To find the pressure at which WMoN2 (P-6m2) has a lattice parameter a of 2.809 Å (within 0.003 Å), I ran PET-OMat-S calculations in UPET 0.3.1. The set of possible settings is fixed: 0, 5, 10 and 20 GPa.

The first run, at 0 GPa, gives 2.858 Å. So far the value is too high. The next setting follows from the fact that pressure usually shortens the lattice parameters, which points to 10 GPa. Its result is 2.832 Å. The straight line through the two most recent points crosses the target at about 18.8 GPa. Running at 20 GPa, the nearest option, gives 2.808 Å. That meets the target within the tolerance, and the search ends there.

All runs mentioned so far are collected below in the order they were run.

| pressure (GPa) | a (Å) |
|---|---|
| 0 | 2.858 |
| 10 | 2.832 |
| 20 | 2.808 |